Out of 12 crystals of space group Cm, I wanted one whose minimum direct gap came to 1.42 eV within 0.10 eV. I ran PBE calculations in SIESTA 5.4.2, one candidate after another. Values of mean nearest-neighbour distance for all candidates were available from earlier calculations, as follows:

```
candidate   mean nearest-neighbour distance (Å)
Lu2AlGaO6                                  1.91
Zn3Cd5Se8                                  2.58
Zr4Se3S5                                   2.61
Mg3HgS4                                    2.49
AlGa4InP6                                  2.41
Al4Sb3As                                   2.61
AlGa4InN6                                  1.97
ZrHf2SiO8                                  1.90
Zn3HgS4                                    2.40
YAl2In2N5                                  2.01
AlGa5P6                                    2.40
AlGa4InAs6                                 2.51
```

Earlier results for crystals of space group Cm showed that those with a larger mean nearest-neighbour distance mostly had a smaller minimum direct gap, so I used that to guide the choice.

First I calculated Lu2AlGaO6. Its minimum direct gap was 3.06 eV. That was too high, so I took a crystal with a larger mean nearest-neighbour distance next: Zn3HgS4, with a mean nearest-neighbour distance of 2.40 Å. It gave 1.25 eV. Since the value was too low, I went for YAl2In2N5, with a smaller mean nearest-neighbour distance of 2.01 Å. It came out at 1.38 eV. Since that was close enough to 1.42 eV, this crystal was the one sought.